This memo tracks a search through 11 crystals of three elements for a minimum direct gap of 1.036 eV, within 0.100 eV. Each candidate is run separately with BLYP in VASP 6.6.1. Before these calculations, the structures were relaxed with a different method, r2SCAN.

The mean atomic mass of each candidate is already known and is listed below.

```
candidate        mean atomic mass (u)
Cs3AuGe4 (Pmmn)                 110.8
Mg6Se5S (R3)                     47.7
Zn2SnO4 (Imma)                   44.8
NaSbO3 (Cmcm)                    38.5
LiNbO3 (R3c)                     29.6
SiGe5N8 (Pm)                     35.9
TaRhO4 (I4_1md)                  58.0
Al6AsN5 (P31m)                   25.6
SiGeO4 (Cc)                      27.5
NaSbO3 (Pnma)                    38.5
Ag3AsO4 (R3c)                    57.8
```

Earlier results for crystals of three elements show that a higher mean atomic mass mostly goes with a smaller minimum direct gap. We use that to guide the choice.

1. Starting with NaSbO3 (Cmcm), we get a minimum direct gap of 1.193 eV.
2. Above target, so on to Zn2SnO4, where the mean atomic mass is higher (44.8 u). It gives 1.146 eV.
3. The straight line through the two most recent results hits the target at about 59.5 u in mean atomic mass. Nearest remaining is TaRhO4, at 58.0 u, giving 0.992 eV.

The search is done, since this crystal is the match. Total: three runs.